The strain along [010] under uniaxial stress is sought at which the volume per atom of CdSnO3 (Pnma) comes to 12.526 Å³ (tolerance 0.007 Å³). Method: PET-OMat-S+D3(BJ) in UPET. The available settings are 0, +0.75, +1.5 and +2.25 %, and no others.

The first run, at 0 %, gives 12.435 Å³. The value is too low. Since stretching a crystal usually gives it more volume, the next setting is +1.5 %, which gives 12.524 Å³. The target of 12.526 Å³ is met within the tolerance, and the search stops here.